Search over strain along [100] under uniaxial stress for a given volume per atom of ZrTi4N5 (I4/m)

For ZrTi4N5 (I4/m), the strain along [100] under uniaxial stress is varied until the volume per atom is within 0.01 Å³ of 10.07 Å³. The runs use PBE in CP2K. The available settings are limited to -2.4, -1.2, 0, +1.2 and +2.4 %.

A first run at 0 % yields 10.22 Å³. The last result is too high. Given that stretching a crystal usually gives it more volume, the search moves to -2.4 %. This setting yields 10.07 Å³. This meets the target within the tolerance. The search ends after two runs.